Which of these 11 crystals of 5 elements comes to a formation energy of −2.37 eV/atom within 0.10 eV/atom? Candidates are taken one at a time, with PBE calculations in VASP. Earlier calculations give the following values of volume per atom for the candidates.

```json
[
  {"candidate": "MgCd5Te3Se2S (Cm)", "volume per atom (Å³)": 31.9},
  {"candidate": "KYTaBiO6 (P4mm)", "volume per atom (Å³)": 17.4},
  {"candidate": "NaLaTi4Pb2O12 (P-42m)", "volume per atom (Å³)": 12.2},
  {"candidate": "Ga6In2SbAsP6 (Cm)", "volume per atom (Å³)": 23.6},
  {"candidate": "ScZn2Al2InO8 (Pm)", "volume per atom (Å³)": 11.4},
  {"candidate": "ZnBe3TeSe2S (Cm)", "volume per atom (Å³)": 19.4},
  {"candidate": "BaSrZrHfO6 (C2/c)", "volume per atom (Å³)": 14.5},
  {"candidate": "CsKScAgCl6 (F-43m)", "volume per atom (Å³)": 29.0},
  {"candidate": "K4Na4SiGe3As8 (C2)", "volume per atom (Å³)": 28.9},
  {"candidate": "KLaHfTiO6 (F-43m)", "volume per atom (Å³)": 13.1},
  {"candidate": "AlGa2AsPN (C222_1)", "volume per atom (Å³)": 17.7}
]
```

Earlier results for crystals of 5 elements show that those with a larger volume per atom mostly have a higher formation energy, which guides the choice here.

Starting with MgCd5Te3Se2S: −0.60 eV/atom. Since that is too high, ZnBe3TeSe2S is run next for its smaller volume per atom (19.4 Å³). It gives −0.66 eV/atom. That is too high, so a crystal with a smaller volume per atom is next: ScZn2Al2InO8, whose volume per atom is 11.4 Å³. It gives −2.38 eV/atom. This is the crystal we were looking for, so the search stops here.